Calculations with PBEsol, run in VASP, are made one candidate at a time to find which of 9 crystals of space group P6_3/mmc that contain tellurium reaches a shear modulus of 16.53 GPa, within 0.50 GPa.

The mean nearest-neighbour distance of each candidate is known from earlier calculations and is listed below.

| candidate | mean nearest-neighbour distance (Å) |
|---|---|
| KCuTe | 2.8820 |
| RbAuTe | 3.0533 |
| KAuTe | 3.0080 |
| Cs2Te | 3.7696 |
| KLiTe | 3.0208 |
| CaTe | 3.0864 |
| LiTaTe2 | 2.8051 |
| InAuTe | 2.9510 |
| NaAuTe | 2.9160 |

Earlier results for crystals of space group P6_3/mmc that contain tellurium show that those with a larger mean nearest-neighbour distance mostly have a lower shear modulus. This guides the choice of candidates. For Cs2Te, the first candidate, the calculated shear modulus is 6.50 GPa. The value falls short of the target, so the next choice is CaTe, whose mean nearest-neighbour distance is smaller at 3.0864 Å. Its result is 7.56 GPa. Too low. A smaller mean nearest-neighbour distance should help, so LiTaTe2 (2.8051 Å) comes next and yields 36.93 GPa. A linear estimate based on the last two results points to a mean nearest-neighbour distance of about 3.0005 Å, and KAuTe, the nearest remaining candidate at 3.0080 Å, yields 16.81 GPa. That matches the target of 16.53 GPa, so this is the crystal that was sought.